At which share of Sc replaced by Al does the bulk modulus of ScN (rock salt) attain 242.79 GPa, within a tolerance of 2.00 GPa? This question is addressed by PBEsol calculations in VASP. The available runs are restricted to settings of 0, 25, 50, 75 and 100 %.

The search starts at 100 % and returns 263.59 GPa.

A result that is too high at the outermost setting leaves only one direction open. The subsequent run therefore used 75 %, for which the value was 241.76 GPa.

The result agrees with the target of 242.79 GPa within the tolerance, which concludes the search.